Picking one of the crystals of four elements by its effective electron mass

Goal: find which of 12 crystals of four elements has an effective electron mass of 1.2 mₑ, within 0.1 mₑ. We calculate the effective electron mass one candidate at a time with r2SCAN in GPAW. We take structures that were relaxed beforehand with PBE, not with the method of these calculations. Below, the table gives each candidate with its band gap from earlier calculations.

```json
[
  {"candidate": "ZnPbSeS", "structure": "P3m1", "band gap (eV)": 1.133},
  {"candidate": "Mn2Cd4Te3Se3", "structure": "Pm", "band gap (eV)": 0.593},
  {"candidate": "LuYAl2O6", "structure": "R32", "band gap (eV)": 5.929},
  {"candidate": "BaLaGaO4", "structure": "I4mm", "band gap (eV)": 3.510},
  {"candidate": "NaLiTa2O6", "structure": "R3", "band gap (eV)": 3.793},
  {"candidate": "Be2AlN2Cl", "structure": "P-6m2", "band gap (eV)": 1.455},
  {"candidate": "Mg2ZnCdS4", "structure": "P4mm", "band gap (eV)": 1.068},
  {"candidate": "Ba3Ti2SnO9", "structure": "P4/mmm", "band gap (eV)": 2.140},
  {"candidate": "Ga3In3As4P2", "structure": "C222", "band gap (eV)": 0.390},
  {"candidate": "MgIn4CdO8", "structure": "F-43m", "band gap (eV)": 1.845},
  {"candidate": "Li8GePbO8", "structure": "Amm2", "band gap (eV)": 2.366},
  {"candidate": "YScBN3", "structure": "P3m1", "band gap (eV)": 0.529}
]
```

The choice follows a trend from earlier results: in crystals of four elements, the band gap and effective electron mass mostly rise together, so a larger band gap points to a larger effective electron mass.

We begin the search at Mn2Cd4Te3Se3, which yields 0.1 mₑ.

Since the value is too low, we try LuYAl2O6, which has a larger band gap (5.929 eV). Result: 1.2 mₑ.

That settles it. This crystal is the one sought, found after two runs.